We look for a crystal with an electron affinity of 3.46 eV, give or take 0.06 eV, among 12 films that contain lead. The electron affinity is computed for one candidate after another, with PBE in GPAW 26.7.0.

Earlier calculations give the band gap of each candidate, listed below.

```
candidate          crystal structure    film  band gap (eV)
CsPbBr3(100)                  I4/mcm   8.3 Å          2.602
Ge2SnPb(11-20)                   R3m   4.5 Å          0.272
CaPbB4C4(100)                   I422  10.8 Å          0.591
PbSnS2(10-10)                   R-3m   4.8 Å          0.859
SrPbTe2(11-20)                  R-3m   4.7 Å          2.166
SnPbTe2(010)                    C2/m   9.2 Å          0.705
PbTe(001)                  rock salt  19.7 Å          1.033
CdPbTe2(11-20)                  R-3m   4.5 Å          1.057
SnPbTeS(010)                      Cm   8.8 Å          0.972
K2Si2Pb2O7(10-10)                P-3   5.0 Å          3.234
SnPb2Se2S(11-20)                P3m1   8.6 Å          1.000
PbSb2O6(11-20)                 P-31m  10.8 Å          2.318
```

Earlier results for films that contain lead show that those with a larger band gap mostly have a smaller electron affinity, which helps choose where to look next. The first candidate is PbSnS2(10-10), and its electron affinity comes out as 4.08 eV. The value lies above the target, and CdPbTe2(11-20), whose band gap of 1.057 eV is larger, is tried next. The result is 3.88 eV. Being too high, this points towards a larger band gap. The candidate PbSb2O6(11-20), with a band gap of 2.318 eV, gives 4.88 eV. The result for PbSb2O6(11-20) moved away from the target, against the rule of thumb, so the band gap is clearly not all that counts. We carry on with the search. Being too high, this points towards a larger band gap. The candidate K2Si2Pb2O7(10-10), with a band gap of 3.234 eV, gives 1.53 eV. Drawing a straight line through the last two points, the target should sit at a band gap near 2.706 eV. The closest remaining candidate is CsPbBr3(100) at 2.602 eV, which gives 3.50 eV. This crystal meets the requirement, which finishes the search after five runs.